Which of 12 films that contain cadmium has an ionisation energy of 7.5 eV, within 0.1 eV? We calculate the ionisation energy one candidate at a time with LDA in GPAW. All calculations start from structures relaxed with r2SCAN.

The table below lists the band gap for each candidate, taken from earlier calculations.

| candidate | crystal structure | film | band gap (eV) |
|---|---|---|---|
| CdSiTeC(11-20) | R3m | 3.9 Å | 1.368 |
| BaCdAsF(100) | P4/nmm | 8.8 Å | 0.813 |
| BeCdHgSe3(11-20) | P3m1 | 8.1 Å | 1.266 |
| Cd2PCl(11-20) | P3m1 | 6.4 Å | 0.997 |
| Cd2TeSe(100) | P4/nmm | 8.3 Å | 0.897 |
| CdPbSeS(10-10) | P6_3mc | 10.7 Å | 1.343 |
| CdHgS2(100) | Pca2_1 | 3.6 Å | 1.442 |
| CdCl2(001) | Pnnm | 9.7 Å | 2.191 |
| ZnCdTe2(11-20) | P3m1 | 8.8 Å | 1.631 |
| MgCd2Te2Se(11-20) | P3m1 | 6.7 Å | 1.670 |
| MgZn2CdS4(010) | Cm | 7.8 Å | 2.367 |
| CdHg4S5(100) | Imm2 | 8.3 Å | 0.824 |

Earlier results for films that contain cadmium show that those with a larger band gap mostly have a higher ionisation energy, which helps choose where to look next.

1. The search begins with Cd2PCl(11-20). Its ionisation energy is 5.6 eV.
2. That is too low, so a crystal with a larger band gap is next: CdCl2(001), whose band gap is 2.191 eV. It gives 7.5 eV.

So this is the one, and no further candidates need checking.